The pressure is sought at which the volume per atom of BaZrSe3 (P6_3/mmc) comes to 28.0 Å³ (tolerance 0.1 Å³). Method: MACE-MPA-0 in MACE 0.3.16. The search is restricted to the settings 0, 1, 2 and 3 GPa.

The run at 0 GPa comes out at 29.5 Å³. Because pressure lowers the volume per atom, a value that is too high calls for 2 GPa. Result: 28.0 Å³. The result is close enough to 28.0 Å³, so the search is complete after two runs.